We have 17 crystals that contain aluminium and want one with a band gap of 1.09 eV, within 0.10 eV. The band gap is calculated for one candidate at a time, with r2SCAN using VASP 6.6.1. These calculations start from structures that had been relaxed with PBE, not with the method used for the values themselves. For each candidate we already know the mean atomic mass, as the following table shows.

```
candidate,mean atomic mass (u)
AlGaO3 (C2/m),28.94
AlBSbP (Pmm2),47.63
VAlO4 (P6_3mc),23.65
LuAl2BiO6 (R32),53.39
Al4NiCu3 (Im-3m),44.66
ScAl2N3 (Cm),23.49
AlIn4As4P (R3m),81.69
Al3SbAs2 (P3m1),58.76
Ta3Al5 (Pmmm),84.72
AlGa4P5 (R3m),46.07
Al3GaInN5 (R3m),33.55
Al2GaInO6 (P-3m1),33.45
Al2AsP (R-3m),39.96
La2AlRuO6 (I4/m),50.19
Nb3AlPtMo3 (R3),98.58
GaAlP2 (R3m),39.66
Nb2AlCoS2 (Pm),55.97
```

In earlier results for crystals that contain aluminium, the mean atomic mass and the band gap have mostly moved in opposite directions, so that a higher mean atomic mass usually means a smaller band gap. We follow this pattern when choosing the next candidate.

We begin with AlGaO3. Its band gap comes out as 3.63 eV. This is above the target. A higher mean atomic mass should help. Al3SbAs2 has a mean atomic mass of 58.76 u, and its result is 1.05 eV. Since the result lies within the tolerance of the target, this is the crystal we were searching for.